# Screening of crystals of space group Imm2 by minimum direct gap

A crystal with a minimum direct gap of 1.0 eV, to within 0.1 eV, is to be found among 9 crystals of space group Imm2. Each candidate is calculated in turn with PBEsol in Quantum ESPRESSO 7.5.

Earlier calculations provide the volume per atom of every candidate. The values are shown below.

| candidate | volume per atom (Å³) |
|---|---|
| Al2GaN3 | 10.788 |
| P3N5 | 9.352 |
| B3SbAsP | 14.195 |
| Ga5P4N | 18.056 |
| AlIn2Sb3 | 32.559 |
| Mg3Zn4O7 | 11.823 |
| TaNbN2 | 10.640 |
| GaB2P3 | 13.966 |
| Ga3Sb2P | 25.325 |

For crystals of space group Imm2, earlier results indicate that the minimum direct gap mostly falls as the volume per atom rises. Candidates were therefore chosen on this basis. Ga5P4N is calculated first. A minimum direct gap of 0.3 eV is obtained. A crystal with a smaller volume per atom is required, as the last value is too low. GaB2P3, whose volume per atom is 13.966 Å³, yields 0.6 eV. The last value lies below the target. Moving to a smaller volume per atom, Mg3Zn4O7 (11.823 Å³) is calculated, and 1.6 eV is obtained. Outcome of the search: no match found. The interval from 11.823 Å³ to 13.966 Å³ in volume per atom was pointed to by the data and by the selection rule, and no untried candidate is located there. The closest value, 0.6 eV, belongs to GaB2P3.